TiN (rock salt): matching a target density of states near the Fermi level by varying the thickness of a film with (110) faces

We searched for the thickness of a film with (110) faces that gave TiN (rock salt) a density of states near the Fermi level of 0.547 states/eV per atom, within 0.008 states/eV per atom. The calculations used PBEsol in GPAW 26.7.0. Runs were possible only at 4.5, 6, 7.4 and 8.9 Å.

We started at 8.9 Å. The result was 0.386 states/eV per atom. The first run sat at the edge of the available settings, and its value came out too low. That left one side to search. 7.4 Å came next and gave 0.499 states/eV per atom. The result improved but did not reach the target. At 4.5 Å, further along, we got 0.551 states/eV per atom. That fell within the tolerance. No further run was needed.